### Search over pressure for a chosen lattice parameter c of Ge5SnN8 (R-3m)

For Ge5SnN8 (R-3m), the pressure that gives a lattice parameter c of 14.419 Å, within 0.008 Å, is sought with LDA calculations in GPAW. Only the settings 0, 2, 4 and 8 GPa are available for runs.

At 0 GPa, the result is 14.492 Å. Because pressure usually shortens the lattice parameters, a value that is too high points to 2 GPa. That setting gives 14.452 Å. A linear estimate from the last two runs puts the target near 3.6 GPa. The closest setting, 4 GPa, yields 14.414 Å. That is close enough to 14.419 Å, within tolerance, so no further run is made.

Table of runs, in order of execution:

\begin{tabular}{lr}
\hline
pressure (GPa) & c (Å) \\
\hline
0 & 14.492 \\
2 & 14.452 \\
4 & 14.414 \\
\hline
\end{tabular}